### Search for a wanted mean nearest-neighbour distance among crystals that contain niobium

We look for a crystal with a mean nearest-neighbour distance of 2.7920 Å, within 0.0200 Å, among 11 crystals that contain niobium. Candidates are calculated one at a time with MS2, using VASP 6.6.1. The following table gives the mean atomic mass of every candidate. These values are known beforehand.

\begin{tabular}{lrr}
\hline
candidate & structure & mean atomic mass (u) \\
\hline
NbSe & Pm-3m & 86 \\
KNbS3 & R3m & 46 \\
Nb2W2Si3Ge & Pmm2 & 89 \\
KNbO3 & cubic perovskite & 36 \\
HfNbCN & P4/mmm & 74 \\
TiNbRu2 & P4/mmm & 86 \\
Nb4N2O & P-6m2 & 59 \\
NbGa2 & P6/mmm & 77 \\
TiNbWC3 & P3m1 & 60 \\
NbMo & CsCl type & 94 \\
TiNbPb2O6 & Pmm2 & 65 \\
\hline
\end{tabular}

For crystals that contain niobium, earlier results indicate that the mean nearest-neighbour distance is mostly larger where the mean atomic mass is higher. The choice of candidates follows this trend.

We start with Nb4N2O, which gives 2.1488 Å. The result is below the target. We therefore move to a crystal with a higher mean atomic mass, namely NbMo (94 u), which gives 2.7888 Å. That value is close enough to 2.7920 Å, so this crystal is the one sought, found after two runs.